This section finds the share of S replaced by Te giving LaS (rock salt) a volume per atom of 31.291 Å³, within 0.400 Å³, using PET-OMAD-S calculations in UPET. Runs exist for 0, 25, 50, 75 and 100 % only. Other settings are not covered.

Run 1: 100 %, result 32.612 Å³. Result of the first run, at an extreme setting: too high. Settings on one side are therefore excluded, and 50 % is run next. It gives 29.109 Å³.

From the last two points, a straight line predicts the target at about 81 %. Running at 75 %, the nearest available value, gives 30.512 Å³. The search ends without a match. The target 31.291 Å³ lies between the results for the adjacent settings 75 % and 100 %, and both are outside the tolerance. 75 % comes closest (30.512 Å³). A straight line between the two results gives about 84 %.

For reference, the complete list of runs follows, ordered by time of execution.

```
share replaced (%)  volume per atom (Å³)
100                               32.612
50                                29.109
75                                30.512
```